This part searches for a value of the strain along [010] under uniaxial stress that brings the density of Sn4Se3S5 (Cm) to 4.818 g/cm³. Results within 0.005 g/cm³ count as a match. The method is PET-OMat-S, and the program is UPET 0.3.1. Results can be computed for -3.6, -2.4, -1.2 and 0 %, but not for any other setting.

The search begins at 0 %. Here the result is 4.716 g/cm³. So far the result is too low. Since stretching a crystal usually lowers its density, the next setting should be −2.4 %. The run with −2.4 % gives 4.781 g/cm³. A linear estimate from the last two runs puts the target near −3.8 %. The closest setting I can use is −3.6 %. The result there is 4.815 g/cm³. The result matches 4.818 g/cm³ within the tolerance. So the search stops after three runs.

The following table gives each run in the order of calculation.

| strain (%) | density (g/cm³) |
|---|---|
| 0 | 4.716 |
| −2.4 | 4.781 |
| −3.6 | 4.815 |